This page tracks a search for the strain along [0001] under uniaxial stress that brings the mean nearest-neighbour distance of KSrCO3F (P-6m2) to 1.822 Å within 0.001 Å, with each run done in VASP 6.6.1 at the PBEsol level. The settings open to us are -0.75, 0, +0.75 and +1.5 %, and no runs are possible in between.

The first run, at 0 %, gives 1.829 Å.

Our current value is too high. Physics points the way here: stretching a crystal usually moves its atoms apart. Following that, we moved to -0.75 % and obtained 1.822 Å. That meets the target: at -0.75 % the value is 1.822 Å, after two runs in total.